The task was to set the biaxial strain in the (001) plane so that KMgF3 (cubic perovskite) had a density of 3.036 g/cm³, within 0.005 g/cm³. Calculations with WC in Quantum ESPRESSO answered it. We could run the calculations at 0, +0.8, +1.6 and +2.4 % and at no other settings.

The first run was at 0 %. It gave 3.141 g/cm³.
We had a value that was too high. The physics was clear: stretching a crystal usually lowers its density. So +0.8 % came next. Its result was 3.105 g/cm³.
Fitting a straight line to the last two points gave about +2.33 %. At +2.4 %, the nearest available setting, the value was 3.034 g/cm³.
That met the tolerance. The search was over after three runs.